## Minimum direct gap of Y2Ge2O7 (Fd-3m) as a function of strain along [111] under uniaxial stress

Aim: to find the strain along [111] under uniaxial stress at which the minimum direct gap of Y2Ge2O7 (Fd-3m) reaches 4.477 eV, within 0.010 eV. Method: LAK calculations in VASP. Structural relaxation preceded these calculations and was done with r2SCAN. The available settings are limited to -1.2, 0, +1.2 and +2.4 %, and each run uses one of these.

First setting: 0 %. Result: 4.644 eV. This is too high. As the direction is not yet known, a second run is made at +1.2 %, giving 4.564 eV. The last two runs, joined by a straight line, place the target at about +2.5 %. At +2.4 %, the nearest setting available, the result is 4.480 eV. The value is within the tolerance, which ends the search after three runs.

All calculations performed are summarised in the following table, in chronological order.

| strain (%) | minimum direct gap (eV) |
|---|---|
| 0 | 4.644 |
| 1.2 | 4.564 |
| 2.4 | 4.480 |